## Finding the biaxial strain in the (0001) plane that gives PdPt (R-3m) a chosen volume per atom

At what biaxial strain in the (0001) plane does the volume per atom of PdPt (R-3m) reach 15.33 Å³, within 0.02 Å³? We answer this with calculations using PBE in CP2K. Only the following settings are available for runs: -3, -2, -1 and 0 %.

Starting at 0 %, we find 15.50 Å³.

The value so far is too high. Since stretching a crystal usually gives it more volume, the next setting should be -1 %. The run at -1 % gives 15.34 Å³.

That is within the tolerance, and the search is complete.